# Screening point defects in crystals that contain selenium for a target maximum gap near the Fermi level

The target was a maximum gap near the Fermi level of 0.861 eV, within 0.060 eV, and the candidates were 10 point defects in crystals that contain selenium. I calculated them one at a time with HSE06 in VASP. I started from the change in volume per atom values that earlier calculations had produced for the candidates:

| candidate | crystal structure | defect | change in volume (%) |
|---|---|---|---|
| Ga2CuAgTe2Se2 | C2 | 25% Zn | -0.48 |
| CdSe | wurtzite | 5.56% Be | -2.84 |
| Mo3Se4 | R-3 | I-doped, cell of 28 atoms | 1.94 |
| AlCdAsSe | R3m | Hg-doped, cell of 28 atoms | 1.80 |
| BeSe | zinc blende | 6.25% I | 1.85 |
| Ag2HgSiTe2Se2 | C2 | Cu-doped, cell of 32 atoms | -2.15 |
| InCuSe2 | I-42d | Pd-doped, cell of 32 atoms | -2.16 |
| PbSe | rock salt | 6.25% Na | -1.04 |
| ZnSe | zinc blende | Hg-doped, cell of 54 atoms | 0.97 |
| Bi2SeO2 | I4/mmm | 25% Ga | -0.34 |

I relied on a trend seen in earlier results for point defects in crystals that contain selenium: a larger change in volume per atom mostly came with a larger maximum gap near the Fermi level.

First I calculated Bi2SeO2 with 25% Ga. Its maximum gap near the Fermi level was 1.468 eV. The result was above the target, so the next candidate needed a smaller change in volume per atom. I chose Pd-doped InCuSe2 (-2.16 %), which gave 0.360 eV. A straight line through the last two results put the target at a change in volume per atom of about -1.34 %. Of the crystals left, PbSe with 6.25% Na came nearest (-1.04 %), and it gave 0.685 eV. A linear estimate from the previous two results put the target at a change in volume per atom near -0.43 %. Next was Ga2CuAgTe2Se2 with 25% Zn, whose change in volume per atom of -0.48 % was the closest left, and it came out at 0.874 eV. That was within the tolerance of the target, so this crystal was the one I was looking for.